Task: find which of 11 films that contain silicon has an ionisation energy of 4.07 eV, within 0.10 eV. The ionisation energy is calculated for one candidate at a time, with PBE+D3 in GPAW 26.7.0. The crystal structures were relaxed beforehand with PBEsol.

The candidates and their band gap, as found in earlier calculations, are as follows.

```json
[
  {"candidate": "SnGeSiC(11-20)", "crystal structure": "P3m1", "film": "7.4 Å", "band gap (eV)": 0.306},
  {"candidate": "SrAl2Si2(11-20)", "crystal structure": "P-3m1", "film": "8.4 Å", "band gap (eV)": 0.441},
  {"candidate": "Si2N2O(110)", "crystal structure": "Cmc2_1", "film": "9.4 Å", "band gap (eV)": 3.671},
  {"candidate": "SiC(11-20)", "crystal structure": "wurtzite", "film": "9.2 Å, H-capped", "band gap (eV)": 2.834},
  {"candidate": "SiO2(0001)", "crystal structure": "P3_221", "film": "9.1 Å", "band gap (eV)": 3.785},
  {"candidate": "Si3N4(0001)", "crystal structure": "P6_3/m", "film": "7.3 Å", "band gap (eV)": 1.841},
  {"candidate": "BeSiP2(11-20)", "crystal structure": "R3m", "film": "7.2 Å", "band gap (eV)": 0.546},
  {"candidate": "Si5C(100)", "crystal structure": "I-4m2", "film": "7.1 Å, H-capped", "band gap (eV)": 0.194},
  {"candidate": "ZnSiN2(11-20)", "crystal structure": "P3m1", "film": "9.1 Å", "band gap (eV)": 1.118},
  {"candidate": "MgSiAs2(110)", "crystal structure": "I-42d", "film": "12.6 Å", "band gap (eV)": 0.967},
  {"candidate": "SnSiO4(100)", "crystal structure": "Pmn2_1", "film": "8.9 Å", "band gap (eV)": 0.583}
]
```

Earlier results on films that contain silicon are used here. In that group, the ionisation energy is mostly higher where the band gap is larger. We start with Si3N4(0001). Result: 5.57 eV. Too high. Next is a crystal with a smaller band gap: Si5C(100), at 0.194 eV. It gives 4.01 eV. This crystal fits the target 4.07 eV. The search ends here, after two runs.